Using VASP with revTPSS, we look for the pressure at which the volume per atom of GaInAs2 (P-4m2) comes to 25.09 Å³, to within 0.10 Å³. At settings other than 0, 1.5, 3, 4.5 and 6 GPa, no runs can be done.

Starting at 3 GPa yields 24.51 Å³. It is known that pressure lowers the volume per atom. With the current value too low, that points to 0 GPa, and the run there gives 25.65 Å³.

By a linear estimate, the target lies at about 1.5 GPa. Running at the nearest setting, 1.5 GPa, yields 25.03 Å³. This falls within the tolerance, so the search for 25.09 Å³ ends with three runs.

For reference, every run from the steps above is collected here, in order.

```
pressure (GPa)  volume per atom (Å³)
3                              24.51
0                              25.65
1.5                            25.03
```